**Finding the strain along [100] under uniaxial stress for a set effective hole mass in MgGeO3 (C2/m)**

At which strain along [100] under uniaxial stress does the effective hole mass of MgGeO3 (C2/m) come to 2.881 mₑ, within 0.010 mₑ? Calculations with PBE in the unnamed plane-wave code answer this. Only the settings -0.75, 0, +0.75 and +1.5 % are available for this search.

The initial setting is 0 %, and the result is 3.013 mₑ.

This is above the target. One run does not show which way to move, so a second run follows at −0.75 %. It gives 2.886 mₑ.

This result is close enough to 2.881 mₑ, and the search ends after two runs.